### Searching among crystals of space group P3m1 that contain selenium for a chosen mean nearest-neighbour distance

We now ask which of 10 crystals of space group P3m1 that contain selenium has a mean nearest-neighbour distance of 2.63 Å, within 0.01 Å. The mean nearest-neighbour distance is calculated with PET-OMat-S+D3(BJ) in UPET, one candidate at a time.

Below, the candidates are listed with their mean atomic mass, which we know beforehand.

| candidate | mean atomic mass (u) |
|---|---|
| Zn3HgSe4 | 89.08 |
| Ga7InSe7S | 74.23 |
| Al4TeSe2S | 53.19 |
| AgSbSe2 | 96.89 |
| Zn2SeS | 60.45 |
| Hg6Te2Se3S | 143.98 |
| Zn3CdTe2Se2 | 90.21 |
| Be3HgSeS3 | 50.35 |
| Cd3HgSeS3 | 89.12 |
| Pt2Sn2SeS7 | 77.58 |

Earlier results for crystals of space group P3m1 that contain selenium show that those with a higher mean atomic mass mostly have a larger mean nearest-neighbour distance. We use this to guide the choice of candidates. For Ga7InSe7S, the first crystal we calculate, the mean nearest-neighbour distance is 2.48 Å. We are below the target, and a crystal with a higher mean atomic mass comes next: AgSbSe2, at 96.89 u. Its result is 2.63 Å. This crystal is the one we were looking for, so the search ends here.